Setting the mean nearest-neighbour distance of GaAlN2 (P3m1) through the biaxial strain in the (0001) plane

I search for the biaxial strain in the (0001) plane that gives GaAlN2 (P3m1) a mean nearest-neighbour distance of 1.911 Å, within 0.002 Å. The runs use RPBE in VASP. I can run the calculations at -2.4, -1.2, 0, +1.2 and +2.4 % and at no other settings.

My first run is at 0 %. It gives 1.933 Å. The value so far is too high. Since stretching a crystal usually moves its atoms apart, I move to -1.2 %, which gives 1.924 Å. Drawing a straight line through the last two results, I expect the target near -2.9 %. I run the nearest available setting, -2.4 %, and get 1.912 Å. This meets the target 1.911 Å within the tolerance, so no further runs are needed.